I am searching 11 films with (11-20) faces for an ionisation energy of 4.43 eV, within 0.08 eV, calculating one candidate at a time with LAK in VASP 6.6.1. I used structures relaxed beforehand with PBE. Earlier calculations give the following band gaps for the candidates:

```
candidate           crystal structure                    film  band gap (eV)
BiSb(11-20)                       R3m                   9.0 Å          0.223
BP(11-20)                    wurtzite                   8.0 Å          1.486
CdZnS2(11-20)                     R3m                   8.0 Å          2.615
K4ZnP2(11-20)                    R-3m                  14.1 Å          0.716
Al5B5As8P2(11-20)                   –   9 Å, P at the surface          0.817
Al5AsP4(11-20)                    R3m                   7.9 Å          1.932
Mg2ZnCdO4(11-20)                  R3m                   7.8 Å          1.681
MgCdS2(11-20)                    P3m1                   8.2 Å          3.145
Al5B5Sb2As8(11-20)                  –  9 Å, Sb at the surface          0.768
Al3Ga2As5(11-20)                  R3m                   8.1 Å          1.608
AlBAs2(11-20)                       –  9 Å, As at the surface          0.847
```

From what I have seen before for films with (11-20) faces, the band gap and the ionisation energy tend to rise together. I pick candidates on that basis.

Starting with Al5B5As8P2(11-20), I get an ionisation energy of 5.27 eV.

Too high. I moved to BiSb(11-20), whose band gap is smaller (0.223 eV), and got 4.41 eV.

Good enough: this crystal meets the target, and it took two runs.